# Surface energy screening of films with (11-20) faces against a target value

Which of 10 films with (11-20) faces has a surface energy of 0.4 J/m², within 0.1 J/m²? To answer this, candidates are calculated one after another using PBE in the unnamed plane-wave code.

The candidates and their mean nearest-neighbour distance, as obtained in earlier calculations, are tabulated below.

| candidate | crystal structure | film | mean nearest-neighbour distance (Å) |
|---|---|---|---|
| AlN(11-20) | wurtzite | 6.3 Å | 1.83 |
| Ga3SbAs2(11-20) | P3m1 | 10.4 Å | 2.51 |
| ZnSiN2(11-20) | P3m1 | 13.8 Å | 1.78 |
| TiMoN2(11-20) | P6_3/mmc | 5.7 Å | 2.00 |
| GaInAsP(11-20) | R3m | 6.2 Å | 2.44 |
| Pb4TeSeS2(11-20) | R3m | 4.4 Å | 2.80 |
| GaInBAs3(11-20) | P3m1 | 5.9 Å | 2.30 |
| MgS2(11-20) | R-3m | 21.9 Å | 2.26 |
| WO3(11-20) | P6/mmm | 12.4 Å | 1.91 |
| Zn2Cd2Te3Se(11-20) | R3m | 6.7 Å | 2.64 |

For films with (11-20) faces, previous results indicate that the surface energy is mostly lower where the mean nearest-neighbour distance is larger, and the search makes use of this. Starting with TiMoN2(11-20) gives a surface energy of 2.2 J/m². With the value above the target, a candidate with a larger mean nearest-neighbour distance is needed, and Pb4TeSeS2(11-20) (2.80 Å) gives 0.2 J/m². Linear estimate from the last two results: mean nearest-neighbour distance about 2.72 Å. Closest remaining candidate: Zn2Cd2Te3Se(11-20), at 2.64 Å. Result: 0.2 J/m². The value falls short of the target, so the next candidate should have a smaller mean nearest-neighbour distance. GaInAsP(11-20), at 2.44 Å, gives 0.6 J/m². A straight line through the two most recent results gives an estimated mean nearest-neighbour distance of 2.54 Å for the target. Ga3SbAs2(11-20), whose mean nearest-neighbour distance of 2.51 Å is the nearest available, gives 0.5 J/m². This is the crystal that was sought, and the search ends here.